**Which of the crystals that contain aluminium has the wanted Young's modulus**

The target is a Young's modulus of 218.84 GPa, within 7.00 GPa, and the candidates are 11 crystals that contain aluminium. Calculations with PBEsol in VASP 6.6.1 are run for one of them at a time.

For each candidate the formation energy is known from earlier calculations, and the values are as follows.

| candidate | structure | formation energy (eV/atom) |
|---|---|---|
| AlGa2Sb3 | Imm2 | -0.11 |
| AlAgO2 | P6_3/mmc | -2.06 |
| LiAlO2 | R-3m | -2.83 |
| AlPt | P2_13 | -1.06 |
| AlGa3As2N2 | P-4m2 | -0.41 |
| Al3Ni2Rh | P4/mmm | -0.81 |
| AlCuS2 | Pmn2_1 | -0.75 |
| AlN | rock salt | -1.42 |
| Al2GaInB2Sb6 | C2 | 0.22 |
| Al3InSb4 | P-43m | -0.10 |
| Al4NiPtIrRu | Pmmm | -0.84 |

We are guided by earlier results for crystals that contain aluminium, in which those with a higher formation energy mostly show a lower Young's modulus.

The first candidate is AlGa2Sb3, and its Young's modulus comes out as 76.59 GPa. Too low. The next candidate, AlPt, has a lower formation energy of -1.06 eV/atom and gives 217.00 GPa. The search is complete after two runs, since this crystal meets the requirement.